Finding the shear strain between [110] and [001] that gives NaMnAs (P4/nmm) its wanted mean nearest-neighbour distance

For NaMnAs (P4/nmm), we search for the shear strain between [110] and [001] that yields a mean nearest-neighbour distance of 2.683 Å within 0.001 Å, running PBE calculations in GPAW. Runs are available at 0, +2.25, +4.5 and +6.75 % and at no other settings.

A first run at 0 % returns 2.714 Å.
With the first run at the edge of the range and its value too high, every remaining candidate lies on one side. The search turns to +2.25 % and obtains 2.704 Å.
The linear estimate from the last two runs points to about +7.0 %. We run the nearest available setting, +6.75 %, and obtain 2.684 Å.
This is within the tolerance of the target value, so the search ends.